# Finding the biaxial strain in the (001) plane at which NiW (P4/mmm) reaches a target strain normal to the plane

At which biaxial strain in the (001) plane does the strain normal to the plane of NiW (P4/mmm) come to -0.9 %, within 0.2 %? This was determined from r2SCAN calculations in VASP 6.6.1. Within this study, runs can be made at -1.6, -0.8, +0.8 and +1.6 % and at no other setting.

Our initial setting of +1.6 % gives -1.7 %. At this stage the result was too low. It is known that a crystal that is stretched in a plane usually gets thinner across it, so -0.8 % was chosen next, giving 1.0 %.

From a straight line through the two most recent points, the target lies at roughly +0.89 %. At +0.8 %, the closest setting available, we obtain -0.9 %. Since this result is within the tolerance, no further runs were needed. In total, the search took three runs.